Co3RhRu4 (Pmm2): control of the volume per atom by variation of the biaxial strain in the (001) plane

For Co3RhRu4 (Pmm2), the biaxial strain in the (001) plane is sought at which a volume per atom of 12.243 Å³ is obtained, with a tolerance of 0.030 Å³. All runs were carried out with PBEsol in VASP. Runs are possible at -2, -1, 0, +1 and +2 % only, and no other settings were considered.

At -1 %, a value of 12.075 Å³ is obtained. Because stretching a crystal usually gives it more volume, and the current value is too low, the search was moved to +1 %. There, 12.388 Å³ was obtained.

The last two runs define a straight line that meets the target near +0.1 %. The closest setting that can be used is 0 %, which gives 12.229 Å³. This result meets the target within the tolerance. The search was accordingly concluded, three runs having been made in all.